The aim is to find the thickness of a film with (100) faces that brings the ionisation energy of Si2CN4 (Aea2) to 6.887 eV within 0.006 eV. We calculate this with LDA in SIESTA 5.4.2. All crystal structures are relaxed beforehand with PBEsol. We compute this quantity only at 5.5, 8.3, 11 and 13.8 Å.

The first run, at 8.3 Å, gives 6.801 eV. A second run at 11 Å gives 6.873 eV. It is needed because the first value is too low and one run does not show which way to move.

Moving further, to 13.8 Å, gives 6.889 eV, as the previous step went the right way but stopped short of the target. The result meets the tolerance, and no further runs are needed.

The runs appear below in the sequence in which we performed them.

```
thickness (Å)  ionisation energy (eV)
8.3                             6.801
11                              6.873
13.8                            6.889
```